The question is at which pressure the mean nearest-neighbour distance of Al3In3Sb4P2 (P3m1) comes to 2.5788 Å, within 0.0010 Å. It is settled by MACE-MPA-0 calculations run in MACE. Runs are possible only at 0, 0.5, 1 and 2 GPa.

The first run, at 1 GPa, gives 2.5726 Å.

Next run: 0.5 GPa, chosen because the value is too low and pressure usually brings the atoms closer together. It gives 2.5795 Å. This is within the tolerance, so the search ends.